Question: at which biaxial strain in the (001) plane does the band gap of SnSiO4 (P2_1/c) reach 2.343 eV, within 0.030 eV? Answered by calculations with PBEsol in VASP. Restriction: the setting is limited to -2.4, -1.2, 0, +1.2 and +2.4 %.

The first run is at 0 % and gives 2.067 eV.

The value is too low. One run does not give the direction, so a second run follows at -2.4 %: 2.351 eV.

The target is 2.343 eV, and this result is within the tolerance. Total: two runs.

Exact value 2.343 eV: at about -2.33 %, by interpolation between runs.